**Searching crystals that contain cadmium for a target formation energy**

Which of 10 crystals that contain cadmium has a formation energy of −0.539 eV/atom, to within 0.050 eV/atom? We calculate the formation energy one candidate at a time with PBE in CP2K.

The known mean atomic mass of each candidate is given in the following table.

| candidate | structure | mean atomic mass (u) |
|---|---|---|
| Cd7Pb | P4/mmm | 124.3 |
| MgZnCdO3 | Cm | 41.7 |
| CaLi4CdGe2 | R-3m | 40.7 |
| Ti2ZnCdO6 | R3 | 37.0 |
| Zn2Cd2GeSn3O12 | R3 | 48.8 |
| Cd2TeO | P3m1 | 92.1 |
| CdHgSeS | P222 | 106.0 |
| Cd4Hg3Te6Se | R3m | 135.4 |
| Cd4TeSe2S | Pm | 95.9 |
| MgCdTeSe | P4/mmm | 85.8 |

Among crystals that contain cadmium, a higher mean atomic mass has in earlier results mostly gone with a higher formation energy, and we use this to pick the next candidate.

We start with MgCdTeSe, which gives −0.645 eV/atom.

The result is below the target. Next is Cd2TeO, with a higher mean atomic mass of 92.1 u, which gives −0.566 eV/atom.

The search ends with Cd2TeO, which gives −0.566 eV/atom. This took two runs.